# Finding the biaxial strain in its plane that gives Sb2Se3 (single layer) a target ionisation energy

Target: an ionisation energy of 5.18 eV ± 0.01 eV for Sb2Se3 (single layer). The setting varied is biaxial strain in its plane, and each run is a PBEsol calculation in Quantum ESPRESSO. The available settings are limited to 0, +1, +2 and +4 %.

The first run, at +2 %, gives 5.24 eV. Being too high, the first result leaves the direction open. A second run at 0 % returns 5.18 eV. The value is accepted, being within the tolerance, and the search ends.